Tuning the maximum zone-centre phonon frequency without LO shift of GaN (zinc blende) by biaxial strain in the (001) plane

This search concerned the biaxial strain in the (001) plane needed for GaN (zinc blende) to reach a maximum zone-centre phonon frequency without LO shift of 513.10 cm⁻¹, within 0.80 cm⁻¹. The maximum zone-centre phonon frequency without LO shift was calculated with PBE, using Quantum ESPRESSO. Runs were possible at -0.75, 0, +0.75 and +1.5 % and at no intermediate or further settings.

The search began at +1.5 %, which gave 508.77 cm⁻¹. Since the first run was at the limit of the range and gave too low a value, every remaining candidate lay on one side of it. The following run used +0.75 % and returned 512.95 cm⁻¹. This met the target within the tolerance, which concluded the search.